Search over strain along [010] under uniaxial stress for a set density of HfPtSe2S2 (Pm)

The question is which strain along [010] under uniaxial stress brings the density of HfPtSe2S2 (Pm) to 7.971 g/cm³, within 0.005 g/cm³. Calculations with PBE+D3(BJ) in VASP answer it. The set of possible settings is limited to -3, -2, -1 and 0 %.

Run one is at 0 %. It gives 7.872 g/cm³. The value so far is too low. It is known that stretching a crystal usually lowers its density. This points to -1 %. The run there gave 7.905 g/cm³.

Fitting a straight line to the last two points puts the target at about -3.0 %. The run at -3 %, the nearest option, gives 7.970 g/cm³. This is within the tolerance. The search ends.